Question: at which strain along [100] under uniaxial stress does the density of Zn4CoCuHg4 (Cmm2) reach 9.589 g/cm³, within 0.005 g/cm³? The answer is obtained from PBE calculations in the unnamed plane-wave code. Calculations are available only at -3.6, -2.4, -1.2 and 0 %.

At -1.2 %, the calculation yields 9.551 g/cm³. It is known that stretching a crystal usually lowers its density. As the value so far is too low, the search continued with -3.6 %. The result was 9.623 g/cm³. By a linear estimate from the two latest runs, the target lies at about -2.5 %. The run is made at -2.4 %, the nearest possible setting, and gives 9.587 g/cm³. This is within the tolerance of the target, and the search ends.